A crystal is sought among 11 crystals of space group Cmc2_1 whose band gap lies within 0.100 eV of 3.962 eV. The candidates are calculated in turn with PBEsol, run in Quantum ESPRESSO 7.5.

The mean nearest-neighbour distance of each candidate is known from earlier calculations and is listed below.

```
candidate,mean nearest-neighbour distance (Å)
Pb3IF5,2.4938
Cs2Te3,3.2204
Zn3SO2,2.0350
Na2SiO3,1.8453
BaSrZnP2,2.7157
LaTaO4,2.0198
Ba2YGaS5,2.5805
Sc2SiO5,1.8474
BaSrHgP2,2.8212
BaSrCdP2,2.8185
BaCuF4,2.0891
```

For crystals of space group Cmc2_1, earlier results suggest that a larger mean nearest-neighbour distance usually comes with a smaller band gap, so the choice follows that trend. We start with BaSrHgP2, which gives 0.400 eV. The last value is too low. Choosing a smaller mean nearest-neighbour distance leads to Na2SiO3, with a mean nearest-neighbour distance of 1.8453 Å, which gives 3.957 eV. The search ends here after two runs: this crystal meets the target.